Here's the question: at which biaxial strain in the (100) plane does the band gap of Zn5CdS6 (Cm) reach 1.663 eV, to within 0.009 eV? We answer it with PBE calculations in GPAW 26.7.0. Before guessing, remember that the setting can only be 0, +0.8, +1.6 and +2.4 %, because those are the runs we are able to do.

The first run, at 0 %, gives 1.759 eV.

Look at where we started: an end of the range, and the value was already too high. Only one direction is left, so we go to +1.6 %, which gives 1.660 eV.

So we are within the tolerance of the target and can stop here.

An interpolation between the runs gives about +1.552 % as the setting for exactly 1.663 eV.